Our question: at what biaxial strain in the (001) plane does the volume per atom of CdTe (zinc blende) reach 34.45 Å³, within 0.02 Å³? We answer it with SCAN calculations in GPAW 26.7.0. Our choice is limited to 0, +0.5, +1 and +1.5 %. Any other setting is outside what we can compute.

We start at +1 %. The result is 34.67 Å³. We are too high at the moment. Recall that stretching a crystal usually gives it more volume. This points us to 0 %, which gives 34.46 Å³. This is within the tolerance, and the search ends. In total we made two runs.